Search over biaxial strain in the (001) plane for a target in-plane stress in Si3Sn2 (Cm)

The aim here is to find the biaxial strain in the (001) plane at which Si3Sn2 (Cm) has an in-plane stress of 1.222 GPa, within 0.200 GPa. The in-plane stress was calculated with PBEsol in VASP. The setting can take only the values -2, -1, +1 and +2 %, and no other values were available for the calculations.

At -2 %, the first calculation yields -2.137 GPa. At this point the value is too low. It is known that more stretching needs more tensile stress. Following this, we chose -1 %, which gives -1.224 GPa. Fitting a straight line to the last two points gives an estimate of about +1.7 %. The next run is at the nearest available setting, +2 %, and gives 2.347 GPa. A straight line through the last two runs reaches the target at about +1.1 %. The nearest available setting is +1 %, which gives 1.207 GPa. With this, the target of 1.222 GPa is met within the tolerance, and the search is finished after four runs.